I search 13 crystals with the rock-salt structure for a maximum zone-centre phonon frequency without LO shift of 125.0 cm⁻¹, allowing 10.0 cm⁻¹. One candidate at a time, I compute the maximum zone-centre phonon frequency without LO shift with PET-MAD-S 1.6 in UPET. The table below shows the bulk modulus for every candidate, taken from earlier calculations.

| candidate | bulk modulus (GPa) |
|---|---|
| LaS | 92.34 |
| LuN | 166.50 |
| GaSb | 54.78 |
| InN | 187.44 |
| NbN | 251.14 |
| TaN | 291.21 |
| TiC | 247.47 |
| ScN | 203.05 |
| VN | 283.04 |
| SnP | 72.49 |
| YTe | 61.21 |
| YS | 93.30 |
| InTe | 40.38 |

I choose using a trend from earlier results for crystals with the rock-salt structure: where the bulk modulus is higher, the maximum zone-centre phonon frequency without LO shift is mostly higher as well. First I calculate InTe: 80.6 cm⁻¹. Since that falls short, I pick YTe, with the higher bulk modulus of 61.21 GPa. Its result is 169.0 cm⁻¹. A straight line through the last two results puts the target at a bulk modulus of about 50.84 GPa. Of the crystals left, GaSb comes nearest (54.78 GPa), and it gives 104.6 cm⁻¹. Result of the search: none. With the rule I applied and the values obtained in three runs, the wanted bulk modulus should be between 54.78 GPa and 61.21 GPa. I checked the untried candidates, and none of them has a bulk modulus in that range. The nearest of the computed results belongs to GaSb, at 104.6 cm⁻¹.